Search over strain along [100] under uniaxial stress for a set volume per atom of ZrHfTiN3 (Imm2)

The question is which strain along [100] under uniaxial stress brings the volume per atom of ZrHfTiN3 (Imm2) to 11.302 Å³, within 0.007 Å³. Calculations with SevenNet-l3i5 in SevenNet 0.13.0 answer it. Runs are possible only at -1.5, -0.75, 0, +0.75 and +1.5 %.

First setting: 0 %. Result: 11.263 Å³.

So far the result is too low. Since stretching a crystal usually gives it more volume, the next setting is +0.75 %. It gave 11.298 Å³. This is close enough to 11.302 Å³. The search is complete.